# Finding the biaxial strain in the (0001) plane that gives WMoSe2S2 (P3m1) a target density

We want to find the biaxial strain in the (0001) plane at which WMoSe2S2 (P3m1) has a density of 7.470 g/cm³, give or take 0.010 g/cm³. The runs use PBE+D3(BJ) in GPAW. The set of settings that can be run is fixed to -1, -0.5, 0, +0.5 and +1 %.

To begin, we calculate at 0 %. The result is 7.528 g/cm³. So far the value is too high, and stretching a crystal usually lowers its density. That points to +0.5 % as the next setting, and it gives 7.470 g/cm³. The result falls within the tolerance, which completes the search.